The aim is to find the biaxial strain in the (10-10) plane that brings the strain normal to the plane of BaTiSi3O9 (P-6c2) to 0.362 %, with a tolerance of 0.080 %. Runs were done with PBEsol in GPAW. The available settings are limited to -1, -0.5, +0.5 and +1 %.

Starting at -1 %, the result is 0.786 %.

The value so far is too high. Since a crystal that is stretched in a plane usually gets thinner across it, the next run uses +0.5 %, which gives -0.455 %.

A straight line through the last two runs reaches the target at about -0.49 %. The nearest available setting is -0.5 %, which gives 0.364 %.

With this, the tolerance is satisfied and the search was stopped.

All runs described above are listed below in the order in which they were carried out.

```
strain (%)  normal strain (%)
-1                      0.786
0.5                    -0.455
-0.5                    0.364
```